Calculations with PET-MAD-S 1.6 in UPET 0.3.1, one candidate at a time, are to find which of 13 crystals of space group Amm2 has a Debye temperature of 279.12 K within 20.00 K. Earlier calculations give the volume per atom of each candidate, as listed in the table below.

| candidate | volume per atom (Å³) |
|---|---|
| Ga4As3P | 22.2 |
| TaWMoAs3 | 16.6 |
| Th3AlGa2Rh3 | 20.4 |
| Mo2Si3Ge | 13.7 |
| ZrTi2VSi8 | 14.4 |
| WMoSO3 | 12.8 |
| Al2GaInSb4 | 30.7 |
| ScVPb2O6 | 13.7 |
| Sc2Al3InN6 | 10.1 |
| PtWMo2 | 15.6 |
| Si22SnC | 19.6 |
| V2Si3Ge | 12.8 |
| TiPN3 | 12.9 |

Earlier results for crystals of space group Amm2 show that those with a larger volume per atom mostly have a lower Debye temperature. The choice of candidate follows this rule.

The search starts with Mo2Si3Ge, which gives 676.69 K.

Too high. Moving to a larger volume per atom, the next candidate is Th3AlGa2Rh3 (20.4 Å³), which gives 234.91 K.

The last two results, joined by a straight line, point to a volume per atom of about 19.7 Å³. Of the remaining crystals, Si22SnC, with 19.6 Å³, is closest and gives 571.89 K.

After three runs, the search closes without a match. The guiding rule and the data gathered point to a volume per atom between 19.6 Å³ and 20.4 Å³, but none of the remaining candidates lies there. The nearest value obtained was that of Th3AlGa2Rh3, at 234.91 K.